To find which of 13 crystals of space group P31m has a transverse speed of sound of 4.01 km/s within 0.20 km/s, candidates are calculated one at a time with PET-OMat-S in UPET. The candidates and their known mean atomic mass are as follows:

```
candidate    mean atomic mass (u)
Cd6Te3Se2S                    104
Zn6Te3SeS2                     77
AlGa2In3P6                     58
SiGe5C6                        39
AlGa2In3N6                     50
Ga6Sb3AsP2                     77
AlGa2In3Sb6                   103
Ga6Sb3As2P                     80
Si5SnC6                        28
AlGa2In3As6                    80
Sc3Al2InN6                     32
Zn6Se5S                        68
Al3GaB2N6                      21
```

For crystals of space group P31m, earlier results suggest that the transverse speed of sound is mostly lower where the mean atomic mass is higher. The choice of candidates follows this trend. Starting with AlGa2In3N6, the transverse speed of sound comes out at 3.58 km/s. Since the value is too low, the search turns to a lower mean atomic mass, choosing Sc3Al2InN6 (32 u). It gives 3.90 km/s. This is the crystal the search was looking for, found after two runs.